Solution: picking one of the crystals of space group I-42m that contain oxygen with a set volume per atom

Using PBE in VASP, candidates among 15 crystals of space group I-42m that contain oxygen are calculated one by one until one has a volume per atom within 0.300 Å³ of 10.204 Å³. Each candidate's mean atomic mass is listed here:

| candidate | mean atomic mass (u) |
|---|---|
| AgIO4 | 49.8 |
| VCu3O4 | 38.2 |
| Ba6HfTiO10 | 67.2 |
| ZrSn3O8 | 47.9 |
| SrCaTa2O6 | 58.6 |
| Zr3SnO8 | 43.4 |
| NaScMn2O6 | 27.4 |
| NaScHf2O6 | 52.1 |
| Hf2InAgO6 | 67.6 |
| Ti2InAgO6 | 41.4 |
| Zr2InAgO6 | 50.1 |
| LaSc2BiO6 | 53.4 |
| HfTi3O8 | 37.5 |
| SrCaRu2O6 | 42.6 |
| Rb3NbO8 | 39.8 |

Since earlier results for crystals of space group I-42m that contain oxygen mostly pair a higher mean atomic mass with a larger volume per atom, this trend directs the search.

The search begins with Ti2InAgO6, which gives 11.404 Å³. To bring the value down, HfTi3O8 is taken next, since its mean atomic mass is lower (37.5 u). The result is 10.449 Å³. Match found. The search is complete after two runs.